Among 14 crystals of two elements, I'm looking for one whose maximum zone-centre phonon frequency without LO shift comes to 266.0 cm⁻¹, within 10.0 cm⁻¹. Method: SevenNet-l3i5 in SevenNet, one candidate per run. Earlier calculations give the mean nearest-neighbour distance of every candidate, listed below.

```
candidate	structure	mean nearest-neighbour distance (Å)
NbN	rock salt	2.2264
Si5Sn	Cmc2_1	2.4034
Fe2Ni	I4/mmm	2.5126
Si3Sn	Pm	2.4265
HfRe2	P6_3/mmc	2.7557
MnSe	NiAs type	2.6784
Cu5As	R32	2.5939
SiGe9	Imm2	2.4592
Cr2Al	I4/mmm	2.4637
Zr3C	P6_322	2.3124
RuSi2	fluorite	2.4630
MgO	zinc blende	1.9995
ScN	P6_3/mmc	2.1519
LuH2	fluorite	2.1750
```

Among crystals of two elements, a larger mean nearest-neighbour distance has mostly gone with a lower maximum zone-centre phonon frequency without LO shift in earlier results, so the search uses that as a guide.

I started with LuH2, which gives a maximum zone-centre phonon frequency without LO shift of 1252.3 cm⁻¹.

That's too high, so next is a crystal with a larger mean nearest-neighbour distance: HfRe2, at 2.7557 Å. It gives 271.2 cm⁻¹.

That is the one. Finished after two runs.